The aim is to set the thickness of a film with (001) faces so that CsClO4 (F-43m) reaches a minimum direct gap of 5.398 eV, to within 0.008 eV. Calculations with LDA in GPAW 26.7.0 are used for this. The calculations used structures already relaxed with a different method, r2SCAN. The available settings are 4, 8.1, 12.1 and 16.2 Å. No others can be run.

A first calculation at 12.1 Å gives 5.439 eV. That is too high. One run cannot show which way to go, so we try a second setting, at 4 Å. It gives 5.558 eV. The value moved away from the target. So we go the other way, to 16.2 Å. This gives 5.398 eV. That lies within the tolerance. The search is complete after three runs.

The table below lists every run described above, in the order in which they were made.

```
thickness (Å)  minimum direct gap (eV)
12.1                             5.439
4                                5.558
16.2                             5.398
```